## Exercise: the strain along [100] under uniaxial stress that gives Si2GeSnO8 (Cmm2) a chosen volume per atom

Find the strain along [100] under uniaxial stress at which Si2GeSnO8 (Cmm2) has a volume per atom of 9.62 Å³, within 0.01 Å³. The runs use rigid-ion Morse in LAMMPS. Runs are possible only at 0, +1.2, +2.4 and +3.6 %.

Start at 0 %: the result is 9.47 Å³. So far the result is too low, and stretching a crystal usually gives it more volume. This points to +1.2 %, which gives 9.53 Å³.

Right direction, but not far enough. Going on to +3.6 % gives 9.66 Å³. A straight line through the last two runs reaches the target at about +2.9 %. The nearest available setting is +2.4 %, which gives 9.59 Å³. The target 9.62 Å³ falls between the results for the adjacent settings +2.4 % and +3.6 %, and neither lies within the tolerance. The closest result is 9.59 Å³, for +2.4 %. A linear estimate gives about +2.9 %.